**A worked search: band gap on the k-point mesh across crystals that contain scandium**

Our question: which of 11 crystals that contain scandium has a band gap on the k-point mesh of 1.51 eV, within 0.20 eV? We calculate the band gap on the k-point mesh for one candidate at a time, with PBE+U in VASP. Zero stands for any gap under 0.1 eV.

Before we start, here is the formation energy of each candidate, taken from earlier calculations.

<table>
<tr><th>candidate</th><th>structure</th><th>formation energy (eV/atom)</th></tr>
<tr><td>Sr2ScVO6</td><td>P2_1/c</td><td>-3.233</td></tr>
<tr><td>Lu3ScV4O16</td><td>C222</td><td>-3.170</td></tr>
<tr><td>Sr4Sc2Ni2O9</td><td>Fmmm</td><td>-2.797</td></tr>
<tr><td>Ba2ScFeO5</td><td>Imma</td><td>-2.993</td></tr>
<tr><td>ScCoF5</td><td>Cmcm</td><td>-3.366</td></tr>
<tr><td>BaScMn4O7</td><td>C2</td><td>-2.468</td></tr>
<tr><td>ScNi6O8</td><td>P-1</td><td>-1.362</td></tr>
<tr><td>ScMnWO6</td><td>C2/c</td><td>-2.617</td></tr>
<tr><td>ScNiF5</td><td>Cmcm</td><td>-3.346</td></tr>
<tr><td>Sr4ScMn2O9</td><td>Fmm2</td><td>-2.858</td></tr>
<tr><td>CsScMnF6</td><td>Imma</td><td>-3.619</td></tr>
</table>

Among crystals that contain scandium, a higher formation energy mostly goes with a smaller band gap on the k-point mesh. This guides our choice. We start with ScNiF5. The result is 5.22 eV. Since the value exceeds the target, the next candidate should have a higher formation energy. This is ScMnWO6, at -2.617 eV/atom, which yields 1.55 eV. This crystal is the one we were looking for.